Using VASP with r2SCAN+D3(BJ), we vary the biaxial strain in the (0001) plane for SnSeS (P3m1) until its density comes to 5.142 g/cm³, within 0.010 g/cm³. The setting can take the values 0, +1, +2 and +3 %, and runs at intermediate settings are not possible.

Starting from 0 %, the calculation returns 5.174 g/cm³.

The current result is too high, and stretching a crystal usually lowers its density. The search accordingly continues with +1 % and obtains 5.116 g/cm³. No setting meets the tolerance. The target of 5.142 g/cm³ lies between the results for 0 % and +1 %, which are neighbouring settings, but neither is close enough. The nearer one is +1 %, with 5.116 g/cm³. A straight line between the two results reaches the target at about +0.6 %.